The problem is to find the pressure at which the Young's modulus of NaI (rock salt) reaches 30.3 GPa, within 0.4 GPa. Calculations with PET-OMAD-S in UPET 0.3.1 are used to answer it. Only the settings 0, 0.5, 1, 1.5 and 2 GPa may be used for runs. Intermediate values are not accessible.

At 0 GPa, the initial run gives 22.0 GPa.
The first run was placed at one end of the range of settings, and its result came out too low. Only settings on one side are left to try, so the search moves to 0.5 GPa, which gives 24.5 GPa.
A linear estimate from the last two results places the target near 1.66 GPa. We therefore run at 1.5 GPa, the nearest setting available, and obtain 28.5 GPa.
Drawing a straight line through the two most recent points, we expect the target at roughly 1.95 GPa. The closest setting we can use is 2 GPa. It gives 30.3 GPa.
This agrees with the target within the tolerance, and the search concludes.